Lattice parameter a of ZnSnB4 (Pmmm) as a function of pressure

At what pressure does the lattice parameter a of ZnSnB4 (Pmmm) come to 3.0854 Å, within 0.0040 Å? To answer this, we carried out PBEsol calculations with GPAW 26.7.0. Only the settings 0, 4, 8 and 16 GPa are accessible in these calculations.

The search begins at 0 GPa, with a result of 3.0918 Å.

Our value is too high. We know that pressure usually shortens the lattice parameters, so the next setting to try is 4 GPa, and it yields 3.0740 Å. Settings 0 GPa and 4 GPa are adjacent, and their results enclose the target of 3.0854 Å. Neither is close enough, however. The best available choice is 0 GPa, which gives 3.0918 Å. Drawing a straight line between the two results, one would expect the target near 1.4 GPa.